The search varies the strain along [1-100] under uniaxial stress until the density of Ca3Ag3AsP2 (P-6) matches 5.492 g/cm³ within 0.004 g/cm³, using PBEsol in Quantum ESPRESSO. Runs are possible at -3, -2, -1 and 0 % only.

The initial setting is 0 %, and the result is 5.465 g/cm³.

So far the result is too low, and stretching a crystal usually lowers its density. The next run therefore uses −1 % and yields 5.491 g/cm³.

This lies within the tolerance, so the search stops here.